For SiGe3 (P2_1/m), we search for the biaxial strain in the (001) plane that gives an in-plane stress of 0.688 GPa within 0.090 GPa. The runs use CHGNet 0.3.0 in the chgnet package. Calculations are available only at -2, -1, +1 and +2 %.

Run one uses -2 % and gives -1.194 GPa. So far the value is too low. The next setting is -1 %, chosen because more stretching needs more tensile stress. It gives -0.608 GPa. A straight line through the last two runs reaches the target at about +1.2 %. The nearest available setting is +1 %. It gives 0.299 GPa. The last two runs suggest, by a straight line, about +1.9 %. The closest setting we can use is +2 %. It yields 0.671 GPa. The result lies within the tolerance. The search ends after four runs.